Searching among crystals that contain gallium for a target formation energy

Which of 12 crystals that contain gallium has a formation energy of -2.79 eV/atom, within 0.08 eV/atom? The formation energy is calculated for one candidate at a time with PBEsol in VASP 6.6.1.

Earlier calculations provide the volume per atom for every candidate. These values are collected below.

| candidate | volume per atom (Å³) |
|---|---|
| GdGaO3 (R3c) | 11.25 |
| Ga2Ag2SeS3 (C2) | 21.70 |
| GaBSb2 (R3m) | 22.99 |
| GaCuF4 (Cmmm) | 12.31 |
| GaInAs2 (P3m1) | 25.45 |
| YAlGa2N4 (P3m1) | 12.62 |
| GaInTeS (Pmn2_1) | 25.06 |
| AlGaSbAs (C2/m) | 20.31 |
| ScTaGa2Ag2 (Pmc2_1) | 16.91 |
| Al3Ga3SbAs3P2 (Cm) | 22.83 |
| Ga3InSb2As2 (Pm) | 26.92 |
| ScGaIn2N4 (P3m1) | 14.15 |

In crystals that contain gallium, as earlier results show, those with a larger volume per atom mostly also have a higher formation energy. The search is directed accordingly.

The first candidate is AlGaSbAs, with a formation energy of 0.00 eV/atom.

Because this is too high, the search moves to GdGaO3, a crystal with a smaller volume per atom of 11.25 Å³. Its result is -2.76 eV/atom.

With this result, the crystal sought has been found, after two runs in total.